At which pressure does the mean nearest-neighbour distance of ScTiN2 (P4/mmm) reach 2.135 Å, within 0.002 Å? We answer this with calculations using PBEsol in VASP. The available settings are 0, 5, 10 and 15 GPa. Values between them cannot be run.

At 0 GPa, the first run gives 2.160 Å. At this point the result is too high. It is known that pressure usually brings the atoms closer together. Applying this, the next setting is 5 GPa, and the run gives 2.147 Å. The linear estimate from the last two runs is about 9.6 GPa. At 10 GPa, the nearest available setting, the result is 2.134 Å. The result meets the target of 2.135 Å within the tolerance. The search stops here.

The following table summarizes every run above, listed in the sequence in which it was done.

```
pressure (GPa)  mean nearest-neighbour distance (Å)
0                                             2.160
5                                             2.147
10                                            2.134
```